### Searching crystals of space group Imm2 for a target bulk modulus

12 crystals of space group Imm2 are candidates. Target bulk modulus: 69.70 GPa, within 1.00 GPa. Each is calculated in turn with PET-OMAD-S+D3(BJ) in UPET 0.3.1. Earlier calculations give the mean nearest-neighbour distance of each candidate:

```
candidate    mean nearest-neighbour distance (Å)
Al3In2As5                                   2.47
ZnCd2Te3                                    2.66
ZnCd2S3                                     2.37
Al2In3As5                                   2.49
Ga5As2P3                                    2.35
AlGaInAs3                                   2.47
Al4GaP5                                     2.34
Ga5As3P2                                    2.36
AlIn2SbAs2                                  2.57
In5As2P3                                    2.54
Al5As2P3                                    2.36
Zn2CdHg2Te5                                 2.69
```

For crystals of space group Imm2, earlier results link a larger mean nearest-neighbour distance mostly to a lower bulk modulus, which guides the next choice. First candidate: Al3In2As5, bulk modulus 66.36 GPa. The value lies below the target, and a candidate with a smaller mean nearest-neighbour distance is taken: ZnCd2S3 (2.37 Å), which gives 69.59 GPa. That meets the target. The search ends with this crystal after two runs.